## Finding a crystal with a chosen band gap among crystals of space group P3m1

Which of 16 crystals of space group P3m1 has a band gap of 3.11 eV, within 0.10 eV? The band gap is calculated with PBE in FLEUR, one candidate at a time. A relaxation with PBEsol preceded these calculations and provided the crystal structures.

We already know the mean atomic mass of all candidates:

<table>
<tr><th>candidate</th><th>mean atomic mass (u)</th></tr>
<tr><td>Al4Sb2AsP</td><td>57</td></tr>
<tr><td>MgHgSe2</td><td>96</td></tr>
<tr><td>Al4GaInP6</td><td>40</td></tr>
<tr><td>ScAl3N4</td><td>23</td></tr>
<tr><td>NbVBC</td><td>42</td></tr>
<tr><td>InAuPdSb</td><td>135</td></tr>
<tr><td>Zn3BeS4</td><td>42</td></tr>
<tr><td>CuAgSn</td><td>97</td></tr>
<tr><td>ScGaInN3</td><td>45</td></tr>
<tr><td>MgGeN2</td><td>31</td></tr>
<tr><td>LaLuO3</td><td>72</td></tr>
<tr><td>SiGe2Pb</td><td>95</td></tr>
<tr><td>GaInSb2</td><td>107</td></tr>
<tr><td>YAl5N6</td><td>26</td></tr>
<tr><td>YAgTeO</td><td>85</td></tr>
<tr><td>Li3Ag3I5Br</td><td>88</td></tr>
</table>

Since earlier results for crystals of space group P3m1 show the band gap mostly falling as the mean atomic mass rises, we choose candidates with this in mind.

The first candidate is MgHgSe2, and its band gap comes out as 0.33 eV. Too low. We therefore choose YAl5N6, whose mean atomic mass is lower (26 u), and find 2.61 eV. Since the value is too low, we look for a lower mean atomic mass. ScAl3N4, at 23 u, gives 3.06 eV. Since this crystal meets the target, the search is finished after three runs.